### Selecting from crystals of space group I-4m2 by minimum optical phonon frequency

Which of 15 crystals of space group I-4m2 has a minimum optical phonon frequency of 28 cm⁻¹, within 4 cm⁻¹? The minimum optical phonon frequency is calculated for one candidate at a time with PET-OMat-S in UPET 0.3.1.

Listed below is the bulk modulus for each candidate, as found in earlier calculations.

| candidate | bulk modulus (GPa) |
|---|---|
| ZrPdRuSi2 | 174.0 |
| ZrNiRuSi2 | 174.3 |
| NbGa2Ru | 161.3 |
| Al2CuAsS2 | 74.8 |
| ZrPtRuSi2 | 186.3 |
| Al2In3P5 | 67.7 |
| Ge2Sn3C | 57.9 |
| Si2GeC3 | 191.9 |
| KMnRuAs2 | 39.8 |
| Zn2HgTe3 | 39.0 |
| Zn2HgS3 | 60.8 |
| Al3SbAs2 | 60.1 |
| TaCoNiSi2 | 199.4 |
| CdHg4S5 | 48.9 |
| GaIn2Sb2As | 41.9 |

In earlier results for crystals of space group I-4m2, those with a higher bulk modulus were mostly the ones with a higher minimum optical phonon frequency. This is used to pick the next candidate.

For GaIn2Sb2As, the first candidate, the result is 43 cm⁻¹. With the value above the target, Zn2HgTe3 is tried next for its lower bulk modulus of 39.0 GPa. The result is 30 cm⁻¹. Since the result falls within the tolerance of the target, this crystal is the answer and the search ends.